To find a crystal with an ionisation energy of 4.89 eV (tolerance 0.03 eV) among 11 films that contain arsenic, we calculated candidates individually with PBEsol+D3(BJ) in VASP 6.6.1. For the geometries, we relied on an earlier relaxation with PBEsol.

Earlier calculations provide the band gap for every candidate, as given below.

```
candidate               crystal structure                    film  band gap (eV)
Al2Ga2In2Sb3As3(10-10)                  –  7 Å, Sb at the surface          0.148
AlGa3In2As6(10-10)                   P31m                   6.1 Å          0.760
AlGaAsN(11-20)                       P3m1                  10.6 Å          0.298
GaInBiAs(11-20)                       R3m                  11.0 Å          0.315
In2AsN(11-20)                        P3m1                   7.7 Å          0.383
GaAs(110)                     zinc blende                  10.0 Å          0.674
AlGaInAs3(10-10)                        –  7 Å, As at the surface          0.878
Al3InSb3As(11-20)                     R3m                  13.0 Å          0.344
Cd2AsBr(11-20)                       P3m1                   4.4 Å          1.907
CdAs(010)                            Pbca                  11.7 Å          0.434
GaAlAs2(010)                       Pmc2_1                  20.8 Å          1.089
```

The choice of the next candidate was based on earlier results for films that contain arsenic, in which a larger band gap mostly accompanies a higher ionisation energy. For AlGa3In2As6(10-10), the first candidate, the calculated ionisation energy is 5.20 eV. With the value above the target, we turned to In2AsN(11-20), whose band gap is smaller at 0.383 eV, giving 4.93 eV. Assuming a linear relation between the last two points, the target corresponds to a band gap of roughly 0.327 eV. Among the candidates left, GaInBiAs(11-20) is closest at 0.315 eV, and it yields 4.40 eV. Being too low, the value calls for a larger band gap. For Al3InSb3As(11-20), with 0.344 eV, the result is 4.74 eV. With the results in hand and the search rule applied, the wanted crystal is expected to have a band gap between 0.344 eV and 0.383 eV. Among the candidates not yet tried, none lies in that range, and the search therefore ends here. The closest value was found for In2AsN(11-20), namely 4.93 eV.